The goal is the biaxial strain in the (001) plane at which NaGa4 (I4/mmm) has a volume per atom of 19.528 Å³, to within 0.080 Å³. Runs use PBE+D3(BJ) in VASP. Only the settings -3.6, -2.4, -1.2 and 0 % are available for runs.

Starting at 0 %, the result is 19.667 Å³. Stretching a crystal usually gives it more volume. With the value so far too high, the search continues at −1.2 %, which yields 19.288 Å³. The search ends without a match. The target of 19.528 Å³ falls between the results of the neighbouring settings −1.2 % and 0 %, and both miss it by more than the tolerance. 0 % comes closest, at 19.667 Å³. Linear interpolation puts the target near −0.4 %.